Calculations with PET-OMat-S in UPET 0.3.1 are used to identify the biaxial strain in the (001) plane that brings the in-plane stress of ScFeRh (Imma) to -4.121 GPa, within 0.400 GPa. Results can be obtained at -3, -1.5, +1.5 and +3 %, and at no other settings.

The first run, at -1.5 %, gives -2.395 GPa. It is known that more stretching needs more tensile stress. As the value at this stage is too high, the search proceeds to -3 %, which gives -4.207 GPa. This value lies within the tolerance, and the search concludes.